**Which of the crystals that contain nickel has the target mean nearest-neighbour distance?**

Which of 13 crystals that contain nickel has a mean nearest-neighbour distance of 2.28 Å, within 0.02 Å? We calculate the mean nearest-neighbour distance one candidate at a time with PBEsol in VASP.

We already have the mean atomic mass for all candidates, as listed below.

| candidate | structure | mean atomic mass (u) |
|---|---|---|
| NiCuSe2S2 | P2/m | 57.4 |
| Co4NiSi10 | I4/mmm | 38.4 |
| Al6Ni | Cmcm | 31.5 |
| NaNiF3 | Cmcm | 27.7 |
| Mn3NiO | P4/mmm | 47.9 |
| Ca3NiReSe7 | I4mm | 76.5 |
| La4Ni3O8 | I4/mmm | 57.3 |
| Ni2Pd4Si3 | Amm2 | 69.7 |
| MnCo2Ni4Pt | Pmm2 | 75.3 |
| InNi2CuSb | P3m1 | 83.5 |
| Ni2Pd4Ge2Sn | Pm | 89.7 |
| NbCoNiSi2 | I-4m2 | 53.3 |
| V2Ni2N | P4/mmm | 46.7 |

To pick the next candidate, it helps that in earlier results for crystals that contain nickel, those with a higher mean atomic mass mostly had a larger mean nearest-neighbour distance. To start, we calculate Mn3NiO and get 2.03 Å. Too low a value calls for a higher mean atomic mass. The candidate MnCo2Ni4Pt, with 75.3 u, is calculated next and gives 2.48 Å. A linear estimate based on the last two results gives a mean atomic mass of roughly 63.1 u. Among those left, NiCuSe2S2 is closest at 57.4 u. Its result is 2.28 Å. With that, the crystal we were after is found, after three runs.